This section determines, by calculation with SCAN in VASP, the strain along [11-20] under uniaxial stress that gives InSe (P-6m2) a minimum direct gap of 0.65 eV to within 0.01 eV. Structural relaxation preceded the calculations and was carried out with HSE06+D3. At settings other than 0, +1.2, +2.4 and +3.6 %, no runs could be done.

Starting at 0 %, one obtains 0.74 eV. The first run was made at one end of the available range of settings, and its value was too high. Only settings on one side therefore remain, and the next run, at +2.4 %, gives 0.56 eV. A straight line through the last two runs reaches the target at about +1.2 %. The nearest available setting is +1.2 %, which gives 0.65 eV. Since this value satisfies the tolerance, the search terminates after three runs.

The runs described above are listed below in the order in which they were carried out.

| strain (%) | minimum direct gap (eV) |
|---|---|
| 0 | 0.74 |
| 2.4 | 0.56 |
| 1.2 | 0.65 |